### The maximum zone-centre phonon frequency without LO shift of crystals of two elements and selection of a candidate with the target value

Which of 9 crystals of two elements has a maximum zone-centre phonon frequency without LO shift of 330 cm⁻¹, within 4 cm⁻¹, was determined by calculating the maximum zone-centre phonon frequency without LO shift of the candidates one by one with optPBE-vdW in VASP 6.6.1. The mean atomic mass of each candidate, which is already known, is listed in the following table.

| candidate | mean atomic mass (u) |
|---|---|
| TaS2 (R3m) | 81.7 |
| GaAs (zinc blende) | 72.3 |
| SnSe2 (R3m) | 92.2 |
| MoSe2 (R3m) | 84.6 |
| NbTe2 (R3m) | 116.0 |
| Al3Cu2 (P-3m1) | 41.6 |
| NbW (Fd-3m) | 138.4 |
| MnIn2 (P4/mmm) | 94.9 |
| FeNi (P4/mmm) | 57.3 |

The choice of the next candidate was based on earlier results for crystals of two elements, according to which a higher mean atomic mass is mostly accompanied by a lower maximum zone-centre phonon frequency without LO shift.

Initially, NbTe2 was calculated, and its maximum zone-centre phonon frequency without LO shift was found to be 223 cm⁻¹. The result lay below the target. Accordingly, a candidate with a lower mean atomic mass was selected, namely GaAs (72.3 u), which gave 249 cm⁻¹. As the value was too low, Al3Cu2 was taken next because of its lower mean atomic mass of 41.6 u. A value of 329 cm⁻¹ was obtained. This crystal is therefore the one that was sought, and the search was ended.